Our question is at what strain along [111] under uniaxial stress the minimum direct gap of SrGe2PbO6 (Fm-3m) reaches 0.55 eV, allowing a tolerance of 0.01 eV. To answer it, we run calculations with r2SCAN in VASP 6.6.1. Only -1.5, -0.75, 0, +0.75 and +1.5 % are available as settings for the runs, and any answer must be chosen from among them.

To get started, we calculate at −1.5 % and obtain 0.80 eV.

Since the first run sat at the edge of the available settings and its value was too high, all remaining candidates lie on one side. Of these, −0.75 % comes next, and it gives 0.75 eV.

A linear estimate from the last two runs points to roughly +2.25 %. The nearest setting we can use is +1.5 %, which gives 0.55 eV.

This is close enough to 0.55 eV to count as a match, so no further runs are needed. In total we made three runs.